At which biaxial strain in the (10-10) plane does AlN (wurtzite) have a band gap of 4.11 eV, within 0.01 eV? The calculations below, done with WC in FLEUR MaX-R8.1, answer this. Before these calculations, the structures were relaxed with PBE, a different method. Settings other than -2.4, -1.6, -0.8 and 0 % cannot be run.

The first run, at 0 %, gives 3.95 eV. With the first run at the limit of the range giving a value that was too low, every remaining setting lies on one side of it. Next in line was −0.8 %, which gave 4.01 eV. The last two runs give a linear estimate of about −2.13 %. The next run is at −2.4 %, the nearest setting, and gives 4.11 eV. This meets the target of 4.11 eV within the tolerance, and the search stops after three runs.